Search over biaxial strain in the (0001) plane for the minimum direct gap of Zn3HgS4 (P3m1)

Target: a minimum direct gap of 1.911 eV for Zn3HgS4 (P3m1), within 0.004 eV. Setting varied: biaxial strain in the (0001) plane. Method: GLLB-SC in GPAW. The crystal structures were relaxed with r2SCAN before these calculations. The data set covers -2, -1, 0, +1 and +2 % and no other settings.

Run 1 is at −1 %. The result is 1.833 eV. Too low. A single run gives no direction, so we try −2 %. The result is 1.771 eV. A linear estimate from the last two runs gives about +0.3 %. We run at the nearest setting, 0 %, and get 1.875 eV. Drawing a straight line through the last two results puts the target near +0.7 %. The closest setting we can use is +1 %. The result is 1.900 eV. The last step went the right way but not far enough. The next run is at +2 %, further on. It gives 1.911 eV. The result is within the tolerance, so no further run is needed.